Among 10 crystals that contain scandium, the question is which has a formation energy of −2.7027 eV/atom, within 0.1000 eV/atom. To answer it, candidates are calculated in turn with PBE in GPAW.

Earlier calculations give the volume per atom for every candidate, as listed below.

\begin{tabular}{lr}
\hline
candidate & volume per atom (Å³) \\
\hline
Sc3GaIn2N6 (P3m1) & 14.50 \\
ScTaO4 (I-4m2) & 13.45 \\
ScIn3Cu4O8 (C2/m) & 13.94 \\
ScTaO4 (P-4m2) & 10.77 \\
KScTi2O6 (I-42m) & 11.28 \\
ScGeSbTe4 (Cmme) & 30.73 \\
ScAgSe2 (P4/mmm) & 21.50 \\
YSc (R-3m) & 28.31 \\
ScInSi2O7 (C2) & 12.16 \\
YScInN3 (P3m1) & 12.99 \\
\hline
\end{tabular}

To choose among the candidates, we use what earlier results for crystals that contain scandium show: a larger volume per atom mostly comes with a higher formation energy.

We begin with Sc3GaIn2N6. Its formation energy comes out as −0.8465 eV/atom. Because this is too high, we try ScTaO4 (P-4m2), which has a smaller volume per atom (10.77 Å³), and obtain −3.0268 eV/atom. A linear estimate from the last two results places the target near a volume per atom of 11.32 Å³. The closest remaining candidate is KScTi2O6, at 11.28 Å³. It gives −2.8380 eV/atom. Because this is too low, we try ScInSi2O7, which has a larger volume per atom (12.16 Å³), and obtain −2.6453 eV/atom. This is close enough to −2.7027 eV/atom, so this crystal is the answer to the search.